Tuning the minimum direct gap of Al4SbAsP2 (Pmm2) through the pressure

To find the pressure that gives Al4SbAsP2 (Pmm2) a minimum direct gap of 1.26 eV (within 0.01 eV), I ran GPAW with GLLB-SC at several settings. I didn't relax the structures with the method used here. They had been relaxed with PBE beforehand. The calculations can only be done at 0, 1.5, 3 and 6 GPa, so those are the values to pick from.

I began with a run at 0 GPa. It came out at 1.41 eV. The first run used a setting at one end of the range, and its value was too high. So only settings on one side are left. Next I tried 3 GPa. It gives 1.26 eV. This lies within the tolerance of the target. The search took two runs.